Out of 10 crystals that contain lead, which one has a mean nearest-neighbour distance of 2.45 Å within 0.04 Å? Candidates are calculated one at a time with r2SCAN in VASP 6.6.1 to answer this.

The mean atomic mass is already known for every candidate and is listed below.

| candidate | structure | mean atomic mass (u) |
|---|---|---|
| Pb5TeSe2S2 | I-4m2 | 139 |
| Pb6SeS5 | P2/m | 124 |
| Si2GePb5 | Cm | 146 |
| BaPbPBr | Pmm2 | 114 |
| Mg2GePbO4 | Cm | 49 |
| Mg2PbSe3 | P-3m1 | 82 |
| Si5PbC6 | Cm | 35 |
| SrCa3Pb12 | Im-3m | 168 |
| CdSn2Pb2Te5 | P4mm | 140 |
| Si3Ge4Pb | Pmm2 | 73 |

Since earlier results for crystals that contain lead show that a higher mean atomic mass mostly comes with a larger mean nearest-neighbour distance, that relation is used to decide which candidate to try. Starting with Pb5TeSe2S2, the calculation gives 2.92 Å. The result is too high, so a crystal whose mean atomic mass is lower comes next. That is Mg2PbSe3 (82 u), which gives 2.81 Å. Being too high, this calls for a candidate with a mean atomic mass that is lower. Mg2GePbO4, at 49 u, gives 2.04 Å. The last two results, joined by a straight line, suggest a mean atomic mass of about 67 u. That makes Si3Ge4Pb the next choice, with 73 u, and it returns 2.44 Å. This crystal fits the requirement, so no further candidates need to be checked.